At what thickness of a film with (11-20) faces does the density of states near the Fermi level of TaWN2 (P-6m2) come to 0.536 states/eV per atom, to within 0.030 states/eV per atom? I looked for it with PBE, run in Quantum ESPRESSO. The runs are limited to 4.4, 5.8, 7.3 and 8.7 Å.

The first run, at 4.4 Å, gives 0.865 states/eV per atom.
Since the first run already used a setting at the end of the range, there was nowhere to go but back. Its value had been too high. I moved to 7.3 Å. That run gives 0.452 states/eV per atom.
The results at 4.4 Å and 7.3 Å bracket the target. The next run was at 5.8 Å, in between, and gives 0.556 states/eV per atom.
That is close enough to the target of 0.536 states/eV per atom, and I stopped there.